**Screening crystals of four elements by maximum zone-centre phonon frequency without LO shift**

This entry follows a search among 10 crystals of four elements for a maximum zone-centre phonon frequency without LO shift of 717.9 cm⁻¹, to within 20.0 cm⁻¹. Each candidate was calculated in turn with SevenNet-0 in SevenNet 0.13.0.

Below, each candidate is listed with its mean nearest-neighbour distance as found in earlier calculations.

```
candidate	structure	mean nearest-neighbour distance (Å)
TiTaSiC	R3m	2.28
La2GaPd2As	Imm2	2.74
Sr2LaTaO6	Pmm2	2.11
BaCaCd2O4	P4/mmm	2.33
HfCd2SnO6	R3	2.11
ZnCrGaFe	P4mm	2.53
CaV2PbO6	P4/mmm	2.09
SiGe2SnO8	P2/m	1.88
CaIn2AsP	P6_3mc	2.75
CuIrWMo	Pmm2	2.65
```

For crystals of four elements, previous calculations suggest a simple rule: where the mean nearest-neighbour distance is larger, the maximum zone-centre phonon frequency without LO shift is mostly lower. The next candidate is picked accordingly. The search begins with BaCaCd2O4, which gives 513.6 cm⁻¹. That is too low, so a crystal with a smaller mean nearest-neighbour distance comes next: CaV2PbO6, with a mean nearest-neighbour distance of 2.09 Å. It gives 596.8 cm⁻¹. Below the target, so the search turns to a smaller mean nearest-neighbour distance. For SiGe2SnO8, with a mean nearest-neighbour distance of 1.88 Å, the result is 829.8 cm⁻¹. After three runs, the search stops without a match. Going by the results so far and the rule that guided the search, the crystal we want should have a mean nearest-neighbour distance between 1.88 Å and 2.09 Å, but none of the candidates not yet computed falls in that range. The closest result came from SiGe2SnO8, at 829.8 cm⁻¹.